Screening of films that contain lead for a target electron affinity

The search concerns which of 9 films that contain lead has an electron affinity of 3.971 eV to within 0.030 eV. Candidates are evaluated one by one using revTPSS in VASP. Structural relaxation was performed separately, using PBEsol, before the properties were computed.

Below, the candidates are given with the band gap known from earlier calculations.

```
candidate,crystal structure,film,band gap (eV)
SnPbSe2(11-20),R-3m,8.5 Å,0.862
PbS(11-20),NiAs type,8.1 Å,0.952
SnPbSeS(11-20),R3m,4.2 Å,1.466
Pb2TeSe(11-20),R-3m,4.4 Å,1.406
BaPbTe2(110),–,"10 Å, Pb at the surface",0.884
Pb5SeS4(010),Immm,11.9 Å,1.159
GePbSeS(100),Pmn2_1,6.1 Å,0.453
PbBr2(100),rutile,17.6 Å,2.764
CsPbBr3(010),Pnma,4.5 Å,4.051
```

For films that contain lead, it is known from earlier results that the electron affinity is mostly smaller where the band gap is larger. This relation is applied when candidates are chosen.

1. For PbBr2(100), chosen as the starting candidate, the electron affinity is found to be 3.853 eV.
2. The result lies below the target, and the next candidate is therefore SnPbSeS(11-20), whose band gap is smaller at 1.466 eV. A value of 3.243 eV is obtained.
3. The value obtained for SnPbSeS(11-20) does not follow the expected trend, suggesting that factors other than band gap play a role. Further candidates are calculated. As the result is too low, GePbSeS(100) is calculated next, its band gap of 0.453 eV being smaller. It yields 3.956 eV.

With this value, the target of 3.971 eV is reached, and this crystal was taken as the answer after three runs.